# HgPbTe2 (R-3m): choosing the pressure to reach a given lattice parameter a

The question here is at which pressure the lattice parameter a of HgPbTe2 (R-3m) reaches 4.435 Å, within 0.006 Å. I answered it with optB88-vdW calculations in CP2K. I could run the calculations only at the following settings: 0, 1, 2 and 4 GPa.

The first run, at 0 GPa, gave 4.555 Å. The last result was too high, and because pressure usually shortens the lattice parameters, the following run used 2 GPa. It returned 4.489 Å. The last two runs, joined by a straight line, point to about 3.6 GPa. I therefore calculated at 4 GPa and obtained 4.436 Å. This is within the tolerance, so the search ended there after three runs.